For TiO2 (I4_1/amd), the question is which biaxial strain in the (001) plane gives a band gap of 2.12 eV, with a tolerance of 0.02 eV. The runs use LDA in VASP 6.6.1. Calculations are available only at -1, 0, +1 and +2 %.

The first run, at 0 %, gives 2.01 eV. This is below the target. One run does not show which way to go, so a second run is made at -1 %. It gives 2.13 eV. The target is reached within the tolerance, and the search finishes here.